We want to find the share of Nb replaced by V at which TaNbN2 (P321) has a density of 10.89 g/cm³, to within 0.03 g/cm³, using PET-OMAD-S calculations in UPET. Calculations are available only at the following settings: 0, 33.3, 66.7 and 100 %.

We begin at 0 % and obtain 11.12 g/cm³.

Starting at the limit of the range, the first run gave too high a value. The remaining settings all lie on one side of it. Of these, 66.7 % comes next. Its run gives 10.76 g/cm³.

A linear estimate from the last two points puts the target near 43 %, so we run at 33.3 %, the closest setting, and obtain 10.88 g/cm³.

This is within the tolerance, so the search ends here after three runs.